In this example, the question is which of 13 crystals that contain tungsten has an elastic constant C12 of 91.60 GPa, within 9.00 GPa. We calculate the elastic constant C12 for one candidate at a time, using PET-OMAD-S in UPET 0.3.1. Before we start, let's look at the volume per atom of each candidate, as found in earlier calculations.

```
candidate,volume per atom (Å³)
ZrW2MoN4 (P3m1),10.38
WS3 (P6/mmm),26.99
AlWCO (P3m1),11.50
Nb2WMo2 (R-3m),16.22
W5MoN6 (P3m1),11.51
TiWSiC (R3m),12.73
WPbSe4 (I4_1/a),27.88
WSO6 (P4/mmm),11.92
TaNb2WC4 (R3m),10.82
HfWC2 (P4/mmm),11.12
WSn2 (P6_222),19.11
TiTaAlW (F-43m),15.99
Zn2WGeO6 (R3),11.86
```

Earlier results for crystals that contain tungsten show that those with a larger volume per atom mostly have a lower elastic constant C12. We can use this to guide the choice.

The first candidate is TiWSiC, and its elastic constant C12 comes out as 134.12 GPa. Because the result is too high, we choose Nb2WMo2, whose volume per atom of 16.22 Å³ is larger. Its result is 165.38 GPa. This time the rule of thumb did not hold: Nb2WMo2 took us further from the target. Clearly the volume per atom is not the only factor, so we go on. Because the result is too high, we choose WSn2, whose volume per atom of 19.11 Å³ is larger. Its result is 85.90 GPa. That value is close enough to the target of 91.60 GPa, and this crystal is the one the search was after. It took three runs.